### Which share of V replaced by Nb gives V3As (Pm-3n) the mean nearest-neighbour distance we want?

Using r2SCAN in the unnamed plane-wave code, I look for the share of V replaced by Nb at which the mean nearest-neighbour distance of V3As (Pm-3n) equals 2.6433 Å, within 0.0100 Å. I can only run the calculations at 0, 33.3, 50, 83.3 and 100 %, so the answer must be picked from these settings.

My first run, at 0 %, gives 2.4216 Å.

My first run already used a setting at one end of the range, and its value came out too low. That leaves only settings on one side, so I try 33.3 % next. It gives 2.4878 Å.

That step was in the right direction, though too small. At 50 %, further along, I get 2.5278 Å.

Drawing a straight line through the last two results, I expect the target near 98 %. I run the closest available setting, 100 %, and get 2.6379 Å.

Close enough: the search finishes here, after four runs in total.